For W2Mo2Te4Se3S (single layer), find the biaxial strain in its plane at which the effective electron mass comes to 0.504 mₑ within 0.009 mₑ. Each run is a calculation with PBE in VASP. Runs can be done only at 0, +0.5, +1 and +1.5 %.

Run one is made at 0 % and gives 0.658 mₑ. Result of the first run: too high, at an extreme setting. That leaves the settings on one side only. Next: +0.5 %, which gives 0.530 mₑ. Not far enough yet, so the search continues past the last setting to +1 %, with 0.487 mₑ. As the target of 0.504 mₑ sits between the results of the neighbouring settings +0.5 % and +1 % and neither is within the tolerance, no setting fits. +1 % is the closer of the two, at 0.487 mₑ. Drawing a straight line between the two results, the target would be met at about +0.80 %.